The effective hole mass of W2Mo2Se7S (P3m1) depends on the biaxial strain in the (0001) plane, and the task is to find the setting at which it equals 1.244 mₑ within 0.010 mₑ. All calculations use GFN1-xTB in tblite. Only the settings -1.5, -1, -0.5 and 0 % are available for the runs.

As a starting point, a run at −1 % yields 1.319 mₑ. The value lies above the target. Since one run alone does not indicate the direction to take, a second calculation is done at −0.5 %, which gives 1.244 mₑ. This result lies close enough to the target, so no further runs are needed.